Tuning the volume per atom of Rh (fcc) by biaxial strain in the (001) plane

This study addressed the biaxial strain in the (001) plane required for a volume per atom of 13.49 Å³ in Rh (fcc), within 0.02 Å³. The volume per atom was calculated with MEAM using LAMMPS. Only the settings -1.5, -0.75, 0, +0.75 and +1.5 % were available for the calculations.

We started at -0.75 % and obtained 13.61 Å³. The next step followed from the fact that stretching a crystal usually gives it more volume. Given that the value so far was too high, -1.5 % was evaluated and produced 13.49 Å³. At -1.5 %, the 13.49 Å³ obtained met the target. The search required two runs.